Identifying a crystal with a given band gap among crystals of space group Cm

Which of 10 crystals of space group Cm has a band gap of 4.56 eV (tolerance 0.10 eV)? Candidates are evaluated sequentially with SCAN in VASP.

Known values of mean atomic mass for all candidates are as follows.

```
candidate     mean atomic mass (u)
Al3Ga2InN6                      35
NbBiSe4                        103
Al3Ga2InP2N4                    38
Sc3Al2GaN6                      29
Al3Ga2InP5N                     42
Si3GeSnPb3                     112
Si9Sn                           37
GaIn5As3P3                      80
Ge3SnTe4                       106
Al3BN4                          18
```

Previous results for crystals of space group Cm establish a tendency for the band gap to be smaller where the mean atomic mass is higher. The search makes use of this. For Al3Ga2InN6, the first candidate, the calculated band gap is 2.37 eV. The value falls short of the target. Al3BN4, whose mean atomic mass is lower at 18 u, is calculated next. It gives 4.53 eV. This is the crystal that was sought, and the search ends.